The question is at which biaxial strain in the (001) plane the minimum direct gap of Si3GeO8 (P2/m) reaches 3.140 eV, within 0.030 eV. Calculations with PBE in VASP provide the answer. Only the settings -1, 0, +1 and +2 % can be examined, as the runs are restricted to these values.

The first calculation, at 0 %, gives 3.516 eV. This is too high, and a single run does not show in which direction to move, so a second calculation is made at -1 %. It gives 3.713 eV. From the last two runs, a linear estimate puts the target at roughly +1.9 %. The closest setting that can be used is +2 %, where the value is 3.153 eV. This is close enough to the target of 3.140 eV, and the search ended after three runs.

The following table gathers all of the runs described above, arranged in the order in which they were made.

```
strain (%)  minimum direct gap (eV)
0                             3.516
-1                            3.713
2                             3.153
```